I looked for the biaxial strain in the (0001) plane that gives Co2Ni4Pd (R-3m) a mean nearest-neighbour distance of 2.468 Å, allowing 0.001 Å either way. The calculations use PET-OMat-S in UPET 0.3.1. The available runs cover -1.2, 0, +1.2 and +2.4 % and nothing in between.

The run at +1.2 % comes out at 2.478 Å. At this point the value was too high, and it is known that stretching a crystal usually moves its atoms apart. Following that, I tried -1.2 %, which gave 2.468 Å. This lies close enough to the target of 2.468 Å, and I stopped after two runs.